The question is which of 9 crystals that contain ruthenium has a density of states near the Fermi level of 0.40 states/eV per atom, within 0.03 states/eV per atom. I calculate the density of states near the Fermi level with PBE+rVV10L in VASP, one candidate at a time. I relaxed the crystal structures beforehand with PBEsol, a different method from the one behind these values.

I start from the known mean atomic mass of the candidates, listed here.

| candidate | structure | mean atomic mass (u) |
|---|---|---|
| SrRuO3 | Imma | 47.3 |
| Ta2CoRu | P4/mmm | 130.5 |
| RuPbO3 | cubic perovskite | 71.3 |
| SrRuO3 | cubic perovskite | 47.3 |
| CaRuO3 | cubic perovskite | 37.8 |
| Ru3Ge | Cu3Au type | 94.0 |
| SrRuS3 | Imma | 57.0 |
| BaRuO3 | cubic perovskite | 57.3 |
| TiTa2Ru3 | P-3m1 | 118.8 |

For crystals that contain ruthenium, earlier results show the mean atomic mass and the density of states near the Fermi level mostly rising together. I use this to pick the next candidate. My first calculation is for SrRuS3 and gives 0.77 states/eV per atom. Too high, so I move to a lower mean atomic mass. CaRuO3 has 37.8 u and comes out at 0.41 states/eV per atom. This lies within the tolerance, so the search ends with this crystal after two runs.